## The minimum direct gap of films that contain phosphorus and the search for a wanted value

Among 16 films that contain phosphorus, we look for one whose minimum direct gap comes to 4.030 eV within 0.060 eV, calculating the minimum direct gap with LDA in VASP for one candidate after another.

The mean nearest-neighbour distance of each candidate is already known from earlier calculations and is listed in the following table.

```
candidate             crystal structure                    film  mean nearest-neighbour distance (Å)
RuP4(001)                           P-1                  11.6 Å                                2.207
Ga3SbP2(11-20)                     P3m1                   7.9 Å                                2.367
GaBP2(11-20)                        R3m                   3.5 Å                                1.964
GaPO4(110)                       C222_1                   9.7 Å                                1.586
GaIn2P3(100)                       Imm2                   4.0 Å                                2.345
AlGaPN(11-20)                      P3m1                   5.2 Å                                2.013
AlP(10-10)                     wurtzite                   6.6 Å                                2.293
Al2AsP(11-20)                      P3m1                   3.9 Å                                2.315
AlGa4P5(11-20)                      R3m                   7.6 Å                                2.314
AlIn4As2P3(11-20)                   R3m                   6.2 Å                                2.483
Ga2SbP(11-20)                         –  8 Å, Sb at the surface                                2.398
In3AsP2(11-20)                     P3m1                   8.3 Å                                2.521
AlGa2P3(11-20)                     P3m1                   7.7 Å                                2.315
Al2Ga2In2As5P(11-20)                  –   8 Å, P at the surface                                2.426
NaSnP(11-20)                     P6_3mc                   5.8 Å                                2.600
B3SbAsP(11-20)                     P3m1                   3.4 Å                                1.944
```

Earlier results for films that contain phosphorus show that those with a larger mean nearest-neighbour distance mostly have a smaller minimum direct gap. This guides the choice among the candidates.

The first candidate is AlGaPN(11-20), whose minimum direct gap comes out as 1.454 eV. This is too low, so a crystal with a smaller mean nearest-neighbour distance comes next: GaPO4(110), whose mean nearest-neighbour distance is 1.586 Å. It gives 4.024 eV. With this value inside the tolerance, the crystal in question has been found.